The target is a band gap of 1.84 eV, within 0.07 eV, among 11 crystals that contain cadmium. Each candidate is calculated in turn with r2SCAN, using VASP 6.6.1. Structural relaxation preceded these calculations and was done with PBEsol. The table lists the candidates with their known mean atomic masses.

| candidate | mean atomic mass (u) |
|---|---|
| Mg2ZnCdO4 (P-4m2) | 36.30 |
| Mg2ZnCdO4 (Pmm2) | 36.30 |
| MgZnCd2Te4 (P3m1) | 103.11 |
| ZnCdHgSe3 (C222_1) | 102.55 |
| NaCd (Pmmn) | 67.70 |
| Zn2CdHgS4 (P3m1) | 71.50 |
| Mg2CdGe3O6 (Cm) | 39.58 |
| Zn3CdTe2SeS (Amm2) | 84.35 |
| HgCdTe2 (P-4m2) | 142.05 |
| Li2CdSnPb2 (R3m) | 109.90 |
| Al2Cd4AgIr (R3m) | 100.46 |

Within crystals that contain cadmium, earlier results link a higher mean atomic mass to a smaller band gap in most cases, which guides the choice of candidates.

MgZnCd2Te4 comes first. Its band gap is 1.45 eV. With the result too low, Zn3CdTe2SeS is chosen for its lower mean atomic mass of 84.35 u. It returns 1.28 eV. The result for Zn3CdTe2SeS moved away from the target, against the rule of thumb, so the mean atomic mass is not all that counts. Since the result falls short of the target, NaCd follows, its mean atomic mass being lower at 67.70 u. The result is 0.00 eV. The rule of thumb fails for NaCd, whose result moved away from the target. The search continues with this in mind, as mean atomic mass is not all that matters. Since the result falls short of the target, Mg2ZnCdO4 (P-4m2) follows, its mean atomic mass being lower at 36.30 u. The result is 1.84 eV. The search ends here, since this crystal meets the target of 1.84 eV.